### Identification of a crystal with a specified effective hole mass among crystals that contain scandium

Among 13 crystals that contain scandium, a crystal with an effective hole mass of 1.5 mₑ ± 0.1 mₑ is sought. Candidates are calculated one after another using GPAW at the GLLB-SC level. These calculations start from structures relaxed with a different method, PBE.

Values of band gap from earlier calculations are given for all candidates in the following table.

```
candidate  structure  band gap (eV)
YScGaN3         P3m1           2.39
Sc2InN3        P-3m1           1.94
YScIn2N4        Fmmm           2.25
ScGa2BP4          Pm           1.42
YScGa4N6          Cm           4.19
Sc3InN4         C2/m           2.58
ScAlO3           R3c           7.96
ScBN2         Pna2_1           3.54
ScAl4BN6        P3m1           4.46
ScInCu2O4      P-3m1           2.09
ScGaIn2N4       P3m1           1.69
NaScHf2O6      I-42m           6.01
Sc2GaN3         C2/m           2.43
```

For crystals that contain scandium, earlier results indicate that the effective hole mass is mostly larger where the band gap is larger. The candidates are chosen on this basis. The search begins with YScIn2N4, giving 0.6 mₑ. Being below the target, the result points to a larger band gap. For YScGa4N6 (band gap 4.19 eV), the calculation gave 1.6 mₑ. The value falls within the tolerance, so the search was stopped at this crystal.